# Screening crystals that contain aluminium for a target elastic constant C44

The task is to find, among 14 crystals that contain aluminium, a crystal whose elastic constant C44 is 41.56 GPa within 5.00 GPa. We use PBEsol in VASP and calculate one candidate after the other. For each candidate, the formation energy is known from earlier calculations, as shown in the table.

```
candidate	formation energy (eV/atom)
YAlO3 (cubic perovskite)	-3.343
AlInO3 (R-3c)	-2.328
AlGa4As4P (I-4m2)	-0.348
TaAlPb2O6 (P4/mmm)	-2.306
Al4PN3 (P-43m)	-0.997
Al5Co (I4/mcm)	-0.272
ZrAl2 (cubic Laves)	-0.547
Ti4AlSiN2 (P-6m2)	-1.347
InAlN2 (P-4m2)	-0.705
Al3AsP2 (I-4m2)	-0.522
NbAlIr2 (P4/mmm)	-0.807
LuAl2 (cubic Laves)	-0.496
AlCd2CuTe4 (I-42m)	-0.324
YScAl2N4 (R3m)	-1.511
```

Among crystals that contain aluminium, earlier results show the elastic constant C44 mostly falling as the formation energy rises: a higher formation energy usually means a lower elastic constant C44. This guides the search. Starting with Ti4AlSiN2, we get an elastic constant C44 of 147.03 GPa. That is too high, so the next candidate should have a higher formation energy: Al5Co, with −0.272 eV/atom. It gives 39.69 GPa. This lies within the tolerance of the target, so we have found our crystal.